## Search among films with (010) faces for a set surface energy

Goal: among 11 films with (010) faces, find one with a surface energy of 1.98 J/m² (tolerance 0.03 J/m²). Each candidate is calculated separately in LAMMPS 22 Jul 2025 at the rigid-ion Morse level.

From previous calculations, the mean nearest-neighbour distance of each candidate is listed below.

| candidate | crystal structure | film | mean nearest-neighbour distance (Å) |
|---|---|---|---|
| GeSnO4(010) | P2_1/c | 7.0 Å | 1.8261 |
| ZrTiO4(010) | P2_12_12 | 7.7 Å | 1.9264 |
| ZrTi3O8(010) | Cmmm | 9.8 Å | 1.9208 |
| SnSiO4(010) | Cmmm | 15.9 Å | 1.8294 |
| Li5AlO4(010) | Pmmn | 12.8 Å | 1.8350 |
| Zn2SiO4(010) | Pbam | 14.1 Å | 1.8437 |
| SrCa4O5(010) | C2/m | 3.4 Å | 2.2981 |
| ZrSi3O8(010) | Cmmm | 9.5 Å | 1.7726 |
| Li2TiO3(010) | Immm | 5.9 Å | 1.9382 |
| SiGeSn2O8(010) | Cmm2 | 9.6 Å | 1.8279 |
| SiGeO4(010) | P2_1/c | 8.6 Å | 1.7097 |

Choice of candidate uses a trend from earlier results: among films with (010) faces, those with a larger mean nearest-neighbour distance mostly have a lower surface energy. Starting with SiGeSn2O8(010), the surface energy comes out at 1.84 J/m². To bring the value up, ZrSi3O8(010) is chosen (mean nearest-neighbour distance 1.7726 Å, smaller). Result: 1.96 J/m². Close enough to 1.98 J/m², so this crystal is the answer. Stopped after two runs.